The question addressed here is at which pressure the band gap of Rb6BiAs (P4/mmm) reaches 0.49 eV, within 0.04 eV. It is answered by PBE calculations in VASP. Calculations can be carried out only at 0, 1.5, 3, 4.5 and 6 GPa.

The search begins at 0 GPa, where the value is 0.00 eV. The search began at an extreme of the available settings. The value obtained there was too low, which leaves only settings on one side. Of these, 1.5 GPa is taken next and gives 0.26 eV. A linear estimate from the last two runs gives about 2.8 GPa. Since 3 GPa is the nearest available setting, it is used next, yielding 0.49 eV. With this result inside the tolerance, the search ends.

A complete record of the runs described above, in the order in which they were made, is given in the following table.

| pressure (GPa) | band gap (eV) |
|---|---|
| 0 | 0.00 |
| 1.5 | 0.26 |
| 3 | 0.49 |